Density of Pt5TeSe8S (P3m1) as a function of biaxial strain in the (0001) plane

We want the biaxial strain in the (0001) plane that brings the density of Pt5TeSe8S (P3m1) to 9.36 g/cm³. A deviation of up to 0.01 g/cm³ is accepted. The runs use r2SCAN+D3(BJ), in VASP 6.6.1. The available settings are 0, +0.75, +1.5 and +2.25 %. No others can be run.

The first run is at 0 %. It gives 9.29 g/cm³. The first setting was the outermost one available. Its value was too low. So the remaining choices all lie on one side. We try +0.75 % next and obtain 9.32 g/cm³. On a straight line through the last two results, the target lies at about +1.75 %. At +1.5 %, the nearest available setting, we get 9.36 g/cm³. The result falls within the tolerance. No further runs are needed.

Here are all the runs from this section, listed in the order they were made.

| strain (%) | density (g/cm³) |
|---|---|
| 0 | 9.29 |
| 0.75 | 9.32 |
| 1.5 | 9.36 |